Target for HfWSiC (R3m): Fermi velocity of 3.836 ×10⁵ m/s, tolerance 0.010 ×10⁵ m/s. The setting varied is biaxial strain in the (0001) plane. Calculations use PBEsol in VASP. Only -1.6, -0.8, 0, +0.8 and +1.6 % are open for calculation.

The starting run, at 0 %, yields 3.866 ×10⁵ m/s. Too high, and the direction is not yet known. Second run at -1.6 %: 4.056 ×10⁵ m/s. Wrong direction. Switching to +0.8 % gives 3.801 ×10⁵ m/s. Result of the search: no setting fits. The neighbours 0 % and +0.8 % bracket 3.836 ×10⁵ m/s, but both lie outside the tolerance. Closest is 0 % with 3.866 ×10⁵ m/s. A straight line through both results crosses 3.836 ×10⁵ m/s at roughly +0.37 %.